Lattice parameter b of TiSiO4 (P2/c) as a function of pressure

The target is a lattice parameter b of 5.1496 Å for TiSiO4 (P2/c), within 0.0040 Å. I varied the pressure and calculated each setting with PBEsol in SIESTA. I can only run it at 0, 4, 8 and 16 GPa.

The first run, at 0 GPa, gives 5.1825 Å. Right now the value is too high. Since pressure usually shortens the lattice parameters, I moved to 4 GPa. The value there is 5.1618 Å. A linear estimate through the last two runs points to about 6.4 GPa. 8 GPa is the nearest setting available, and it gives 5.1430 Å. So there is no setting that works. 5.1496 Å lies between what 4 GPa and 8 GPa give, and they are adjacent. Both results are outside the tolerance. Of the two, 8 GPa is closer at 5.1430 Å. A straight-line estimate gives about 6.6 GPa for the target.